The biaxial strain in the (001) plane at which the mean nearest-neighbour distance of Sr2NbRuO6 (I4/m) equals 2.101 Å within 0.001 Å is sought. Calculations are carried out with PBEsol in VASP 6.6.1. The available settings are limited to -1.6, -0.8, 0, +0.8 and +1.6 %, and no runs are possible at other values.

The search is started at 0 %, where 2.111 Å is found. The value obtained so far is too high. Since stretching a crystal usually moves its atoms apart, the next run is made with -0.8 %, which gives 2.101 Å. The search therefore ends, the target of 2.101 Å having been reached within the tolerance after two runs.